At which thickness of a film with (11-20) faces does the mean nearest-neighbour distance of LiAlO2 (R-3m) reach 1.8633 Å, within 0.0020 Å? We answer this with a series of rigid-ion Morse calculations in LAMMPS 22 Jul 2025. Because the runs could be performed only at 5.6, 7, 8.4 and 9.8 Å, the search for the wanted value is restricted to these settings.

A first calculation at 9.8 Å gives 1.8768 Å. With the first run at a limit of the range and its value too high, the search could move in one direction only. It turned next to 7 Å, and the result was 1.8538 Å.

With the target bracketed by the runs at 7 Å and 9.8 Å, the next calculation at 8.4 Å gives 1.8645 Å. The result falls within the tolerance, which ends the search after three runs.